### Band gap across crystals with the spinel structure

Goal: find, among 8 crystals with the spinel structure, a crystal whose band gap is 1.177 eV within 0.200 eV. Calculations use mBJ in VASP 6.6.1, one candidate at a time. Relaxation of the structures was done separately, with PBE, ahead of these runs.

For guidance, the table gives the known mean atomic mass of every candidate.

| candidate | mean atomic mass (u) |
|---|---|
| Na2WO4 | 42 |
| MgGa2O4 | 33 |
| Al2CdSe4 | 69 |
| Zn2SnO4 | 45 |
| In2CdSe4 | 94 |
| ZnGa2O4 | 38 |
| In2CdO4 | 58 |
| Zn2PbO4 | 57 |

Within crystals with the spinel structure, earlier results mostly pair a higher mean atomic mass with a smaller band gap. The selection follows this. A first calculation on Na2WO4 returns 6.207 eV. Too high. Next is In2CdSe4, which has a higher mean atomic mass (94 u), giving 1.286 eV. Found it. This crystal meets the tolerance after two runs.